Screening point defects in crystals that contain germanium for a target gap between filled and empty levels

The goal was to identify which of 14 point defects in crystals that contain germanium has a gap between filled and empty levels of 1.99 eV to within 0.20 eV. For this purpose, the gap between filled and empty levels was calculated with HSE06 in the unnamed code, one candidate after another.

For each candidate, the change in volume per atom obtained in earlier calculations is given in the table below.

```
candidate    crystal structure                      defect  change in volume (%)
Ag2HgGeTe3S                 Cm  As-doped, cell of 32 atoms                −0.501
ZnCu2GeSe4               I-42m   P-doped, cell of 32 atoms                −0.933
MgGeO3                     R-3                     4.17% S                 3.872
CuGe2As3                    Cc  Al-doped, cell of 36 atoms                 0.205
Cu2HgGeS4               Pmn2_1  Cd-doped, cell of 32 atoms                −0.072
K2Ge2Pb2O7                 P-3  Ba-doped, cell of 39 atoms                −1.883
SiGe9                      I-4  Sn-doped, cell of 40 atoms                 1.545
In2Ge2O7                  C2/m  Bi-doped, cell of 33 atoms                 2.451
ZnGeSb2                  I-42d  Te-doped, cell of 32 atoms                 1.106
Ge2N2O                  Cmc2_1                     12.5% P                 3.510
ZnGeO3                     R3c  Se-doped, cell of 40 atoms                 5.229
ZnAg2GeSe4                 I-4  As-doped, cell of 32 atoms                −0.164
MgCu2GeTe4               I-42m  Cd-doped, cell of 32 atoms                 2.795
CaTiGeO5                  C2/c  Cl-doped, cell of 32 atoms                 3.948
```

Earlier results for point defects in crystals that contain germanium show that those with a larger change in volume per atom mostly also have a larger gap between filled and empty levels, and this trend guided the choice among the candidates.

The search started with Te-doped ZnGeSb2, whose gap between filled and empty levels comes out as 0.00 eV.

The value falls short of the target, and we therefore selected Cl-doped CaTiGeO5, whose change in volume per atom of 3.948 % is larger. Its calculation gives 1.70 eV.

As the value lies below the target, the search continued with Se-doped ZnGeO3, which has a larger change in volume per atom of 5.229 % and gives 2.27 eV.

The search does not yield a crystal with the desired properties. On the basis of the results already in hand and the rule that directed the choice of candidates, such a crystal would have a change in volume per atom from 3.948 % to 5.229 %, but none of the untried candidates lies in this range. The nearest approach to it came from Se-doped ZnGeO3, with 2.27 eV.